### HfTiSi2Ge2 (F222): biaxial strain in the (001) plane required for a target strain normal to the plane

The strain normal to the plane of HfTiSi2Ge2 (F222) is to be brought to -1.044 % (tolerance 0.100 %) by varying the biaxial strain in the (001) plane. Each run uses PBE in CP2K 2026.2. Available settings for the runs: -2.4, -1.2, +1.2 and +2.4 %. No other values can be run.

Initial setting -1.2 %. Result: 0.486 %.

So far the value is too high. The next run uses +1.2 %, chosen because a crystal that is stretched in a plane usually gets thinner across it. It gives -0.511 %.

A straight line through the last two runs reaches the target at about +2.5 %. Nearest available setting +2.4 %: -1.018 %.

That meets the target -1.044 % within tolerance. Search stopped after three runs.